**Which of the films that contain aluminium has the wanted band gap**

Search among 11 films that contain aluminium for a band gap of 3.9 eV, tolerance 0.1 eV. Each candidate run separately with PBEsol in the unnamed plane-wave code.

The table lists the mean nearest-neighbour distance for each candidate. These values come from earlier calculations.

```
candidate            crystal structure                     film  mean nearest-neighbour distance (Å)
Al3InSb3As(11-20)                  R3m                   17.3 Å                                 2.58
Al3Ni2Au3(110)                    P4mm                    9.2 Å                                 2.53
NbAlO4(010)                       Pnc2                    4.6 Å                                 1.76
Al2Ga2InSb5(11-20)                 R3m                    8.8 Å                                 2.66
Al3CoRu2(100)                     Cmmm                    8.3 Å                                 2.51
Sr5Zn2Al3Ge5(11-20)                  –  11 Å, Zn at the surface                                 2.70
SrAlGaS4(100)                   P4/nbm                   11.0 Å                                 2.38
Al3Cu2(11-20)                    P-3m1                    8.2 Å                                 2.47
GaAlN2(110)                     P4/mmm                   16.6 Å                                 2.05
GaAlP2(010)                     Pmc2_1                   13.3 Å                                 2.33
SrAlGe(11-20)                    P-6m2                   12.9 Å                                 2.77
```

We pick using a trend seen before in films that contain aluminium. Those with a larger mean nearest-neighbour distance mostly have a smaller band gap. The trend is not assumed beyond films that contain aluminium. Started with Sr5Zn2Al3Ge5(11-20). Got 0.0 eV. This is below the target, so a crystal with a smaller mean nearest-neighbour distance is next: NbAlO4(010), with 1.76 Å. It gives 3.9 eV. This crystal is the one we wanted. Search done after two runs.